For PbO (Pmn2_1), the aim is to find the biaxial strain in the (010) plane at which the minimum direct gap comes to 1.755 eV within 0.007 eV. Calculations with LDA, carried out in FLEUR MaX-R8.1, settle the matter. Before these calculations were made, the structures had been relaxed with a different method, rev-vdW-DF2. The calculations, however, can be carried out only at the settings -0.75, 0, +0.75 and +1.5 %, and the answer must therefore be sought among these values.

A first calculation at 0 % yields 1.735 eV. Being too low, this calls for a change of setting, but its direction cannot be told from one run. A second run at +0.75 % gives 1.770 eV. With 0 % and +0.75 % adjacent among the available settings and their results lying on opposite sides of 1.755 eV, no setting remains that could satisfy the tolerance. The nearest result, 1.770 eV, comes from +0.75 %. A linear estimate between the two suggests that the target would be met at about +0.43 %.